The aim is to find the strain along [0001] under uniaxial stress at which the maximum zone-centre phonon frequency without LO shift of SiC (P3m1) equals 873.8 cm⁻¹ to within 2.0 cm⁻¹. Calculations were performed with PBEsol in VASP 6.6.1. Calculations are available only at 0, +1, +2 and +3 %.

At +1 %, the first calculation yields 904.7 cm⁻¹.

Since the result exceeds the target and one run does not indicate the direction, a second calculation was made at +2 %. It yields 889.2 cm⁻¹.

Drawing a straight line through the last two points places the target at about +3.0 %. The run at +3 %, the nearest available setting, gives 873.4 cm⁻¹.

This is within the tolerance, and the search ends after three runs.